# Step by step: setting the volume per atom of InN (zinc blende) with the biaxial strain in the (001) plane

At which biaxial strain in the (001) plane does the volume per atom of InN (zinc blende) reach 15.88 Å³? We allow a tolerance of 0.02 Å³ and find the answer with PBE+D3(BJ) calculations in CP2K. To answer this, we work with a short list of settings: -3, -2, -1 and 0 %. No other settings can be used for the runs.

We begin at 0 %. This first run gives 15.99 Å³.
Let us use what we know from physics. The current value is too high, and stretching a crystal usually gives it more volume. That points us toward -2 %, and the calculation gives 15.76 Å³.
A linear estimate from the last two runs puts the target at about -1.0 %. The nearest setting we can use is -1 %, which gives 15.88 Å³.
That result lies within the tolerance, and we can stop here. The search took three runs.